Question: for which biaxial strain in the (100) plane is the mean nearest-neighbour distance of ScTaGe2Pb2 (C2) equal to 2.874 Å, within 0.003 Å? I settle it with calculations at the CHGNet 0.3.0 level in the chgnet package. I can only carry out calculations at 0, +1.5, +3 and +4.5 % and at no other setting.

My first calculation is at +4.5 %, and the result is 2.894 Å. The result is too high. I know that stretching a crystal usually moves its atoms apart, so the next setting is +1.5 %. It gives 2.855 Å. A straight line through the last two runs reaches the target at about +3.0 %. The nearest available setting is +3 %, which gives 2.876 Å. With this I have met the target of 2.874 Å after three runs.